### Target band gap among crystals that contain magnesium

Using r2SCAN in the unnamed plane-wave code, I calculate the band gap of 11 crystals that contain magnesium one at a time until one gives 1.2 eV within 0.1 eV.

From earlier calculations, I already have the mean nearest-neighbour distance for every candidate:

```
candidate    structure  mean nearest-neighbour distance (Å)
Mg3Zn2CdTe6       P31m                                 2.71
Sr3MgSi8           R32                                 2.62
MgSn2Pb3Te6       C2/m                                 3.12
Mg4ZrHfO8         C2/m                                 2.03
MgCdTe2         Pmc2_1                                 2.81
Mg3Zn3SeS5        P3m1                                 2.38
MgIn2             Cmmm                                 3.04
MgMoO4          I4_1/a                                 1.85
MgScZn2        Heusler                                 2.83
NaMgAs          P4/nmm                                 2.77
CaMg2Sb2         P-3m1                                 2.93
```

I chose candidates with this in mind: among crystals that contain magnesium, earlier results show that the band gap is mostly smaller where the mean nearest-neighbour distance is larger. The first candidate is Mg3Zn2CdTe6, with a band gap of 1.8 eV. Too high, so next comes CaMg2Sb2 with a larger mean nearest-neighbour distance of 2.93 Å, giving 1.2 eV. This is the crystal I was looking for.